Selection of crystals that contain silicon by longitudinal speed of sound

For 12 crystals that contain silicon, the longitudinal speed of sound is calculated successively with PBEsol in VASP until one is found with a value of 8.18 km/s, within 0.10 km/s. Earlier calculations provide the mean nearest-neighbour distance of each candidate, as listed in the following table.

```
candidate      structure  mean nearest-neighbour distance (Å)
Al2Si2O7           Fd-3m                                 1.81
Si7C                Pmm2                                 2.13
Si9Ge                I-4                                 2.36
Si3C                P3m1                                 2.02
SiGeSn2O8             Pm                                 1.90
NbWSi              P-62m                                 2.55
Ti2PdSi2          P4/mbm                                 2.44
SrCd2Si2          I4/mmm                                 2.71
Be2SiSnAs4           I-4                                 2.31
VRuSi       half-Heusler                                 2.45
SiGe                Pmma                                 2.38
ScZrNi4Si4          Cmmm                                 2.38
```

Among crystals that contain silicon, previous calculations indicate that a larger mean nearest-neighbour distance generally accompanies a lower longitudinal speed of sound. The search is directed accordingly.

The initial candidate, Ti2PdSi2, gives a value of 7.21 km/s. Because this value is below the target, the next calculation concerns Be2SiSnAs4, whose mean nearest-neighbour distance is smaller, at 2.31 Å. It returns 5.41 km/s. The result for Be2SiSnAs4 moved away from the target, contrary to the rule of thumb, which shows that the mean nearest-neighbour distance does not determine the outcome alone. The search continues nonetheless. As the result is too low, Al2Si2O7 is chosen next, its mean nearest-neighbour distance of 1.81 Å being smaller. It produces 9.96 km/s. Joining the last two results by a straight line indicates a mean nearest-neighbour distance of roughly 2.01 Å for the target. The nearest remaining candidate is Si3C (2.02 Å), which gives 8.12 km/s. The value lies within the tolerance of the target, and the crystal sought has been identified after four runs.